Finding the biaxial strain in the (001) plane that gives LiCrS2 (C2/m) a chosen density

This example asks at which biaxial strain in the (001) plane the density of LiCrS2 (C2/m) equals 3.47 g/cm³, to within 0.01 g/cm³. We answer it by calculations in VASP with PBEsol. Calculations are available only at the following settings: -1.6, -0.8, 0, +0.8 and +1.6 %.

A first run at 0 % yields 3.43 g/cm³. The value so far is too low. Since stretching a crystal usually lowers its density, the next setting should lie on the side this indicates, so we try −0.8 %. It gives 3.46 g/cm³. The search therefore ends after two runs, since the result is within the tolerance.